Search among crystals with the zinc-blende structure for a given band gap

Which of 13 crystals with the zinc-blende structure has a band gap within 0.100 eV of 0.917 eV? Candidates are calculated one by one with PBE in GPAW 26.7.0. All structures had previously been relaxed with r2SCAN. Each candidate's mean atomic mass is known beforehand and is given in the table below.

```
candidate  mean atomic mass (u)
MgSe                       51.6
GaN                        41.9
AgCl                       71.7
AlAs                       51.0
CdO                        64.2
NbN                        53.5
PtSi                      111.6
CuI                        95.2
ScN                        29.5
HgSe                      139.8
InSb                      118.3
CdTe                      120.0
SiGe                       50.4
```

The candidates are crystals with the zinc-blende structure. For such crystals with the zinc-blende structure, earlier results link a higher mean atomic mass with a smaller band gap in most cases. The choice relies on this link.

The search starts with HgSe, which gives 0.000 eV. To bring the value up, PtSi is calculated next, with a lower mean atomic mass of 111.6 u. It yields 0.000 eV. Since the value is below the target, a crystal with a lower mean atomic mass is chosen next. This is AgCl (71.7 u), which gives 1.254 eV. Fitting a straight line to the last two points gives a target mean atomic mass near 82.4 u. CuI, with 95.2 u, is the nearest candidate left and gives 0.875 eV. With this result the target of 0.917 eV is met, and the search stops after four runs.